## Tuning the density of Al2SbP (R3m) by biaxial strain in the (0001) plane

At what biaxial strain in the (0001) plane does Al2SbP (R3m) have a density of 3.41 g/cm³, within 0.01 g/cm³? PBEsol runs in VASP are used to find out. Runs are possible only at -2, -1, 0, +1 and +2 %.

Starting at 0 % yields 3.48 g/cm³. Current value: too high. It is known that stretching a crystal usually lowers its density. Accordingly, +2 % comes next and gives 3.38 g/cm³. Drawing a straight line through the last two results puts the target at about +1.4 %. The run at +1 %, the nearest setting, gives 3.43 g/cm³. No setting hits the target. +1 % and +2 % are neighbours, and 3.41 g/cm³ lies between their results, but neither result is within the tolerance. Closest is +1 %, with 3.43 g/cm³. A straight line between the two reaches 3.41 g/cm³ at about +1.4 %.